### Tuning the mean nearest-neighbour distance of LiAuO (Fddd) by pressure

The search concerns LiAuO (Fddd) and asks which pressure brings its mean nearest-neighbour distance to 1.9909 Å, within 0.0030 Å. The answer is obtained from PBE calculations in VASP 6.6.1. Calculations are available only at 0, 5, 10, 15 and 20 GPa.

Starting at 0 GPa, the calculation gives 2.0113 Å. Pressure usually brings the atoms closer together, as is known. As the value so far is too high, the search continues with 5 GPa, which produces 1.9893 Å.

This satisfies the tolerance. The search therefore ends, having required two runs in total. If interpolated between the runs, a value of exactly 1.9909 Å is obtained at approximately 4.64 GPa.